## Tuning the density of Ba (bcc) by share of Ba replaced by Sr

I wanted to find the share of Ba replaced by Sr at which Ba (bcc) had a density of 3.1 g/cm³, to within 0.1 g/cm³, and ran PBEsol calculations in VASP to find it. I was limited to runs at 0, 25, 50, 75 and 100 %, so no intermediate settings were tried.

The starting point was 25 %, and the run there gave 3.7 g/cm³.

The value was above the target, but a single run gave no direction, so I tried 0 % as well. That gave 3.9 g/cm³.

The result moved the wrong way, so the next setting was 50 %, on the opposite side. It gave 3.4 g/cm³.

The last two runs, joined by a straight line, pointed to about 80 %. The closest setting I could use was 75 %, and it gave 3.1 g/cm³.

The result was within the tolerance, which ended the search after four runs.

The table below lists every run from above, in the order it was made.

```
share replaced (%)	density (g/cm³)
25	3.7
0	3.9
50	3.4
75	3.1
```